**Dependence of the density of GaInCu2O4 (P-3m1) on the share of Ga replaced by Sc**

Which share of Ga replaced by Sc brings the density of GaInCu2O4 (P-3m1) to 6.3 g/cm³, within 0.1 g/cm³, was established by successive PBEsol calculations with VASP. Only the settings 0, 33.3, 66.7 and 100 % can be examined, as the runs are restricted to these values.

At 66.7 %, the initial run yields 5.8 g/cm³. The result lies below the target. To find out which way to go, a further run at 0 % was performed, which gives 6.3 g/cm³. That result falls within the tolerance, which brought the search to an end.